At which biaxial strain in its plane does the maximum zone-centre phonon frequency without LO shift of SnSe (single layer) reach 195.1 cm⁻¹, within 0.7 cm⁻¹? PBEsol calculations in GPAW answer this. The set of possible settings consists of -2, -1, 0, +1 and +2 % and nothing in between.

The search begins at 0 %, which gives 198.8 cm⁻¹.

This exceeds the target, and one point cannot tell the direction. A second run at −1 % gives 194.8 cm⁻¹.

With this run the target 195.1 cm⁻¹ is met within the tolerance. The search is complete after two runs.